### HgTe (zinc blende): setting the energy above the undeformed crystal by isotropic strain

Goal: find the isotropic strain at which HgTe (zinc blende) has an energy above the undeformed crystal of 15 meV/atom within 2 meV/atom, using r2SCAN calculations in the unnamed plane-wave code. Sampling is restricted to +0.5, +1, +1.5, +2, +2.5 and +3 %, with nothing in between.

First run: +2.5 %, giving 23 meV/atom.
Next is +1.5 %, chosen because the energy rises as the crystal is deformed further and the value so far is too high. It gives 8 meV/atom.
Since +1.5 % and +2.5 % bracket the target, +2 % is tried next and yields 15 meV/atom.
This falls within the tolerance, so the search for 15 meV/atom ends with three runs.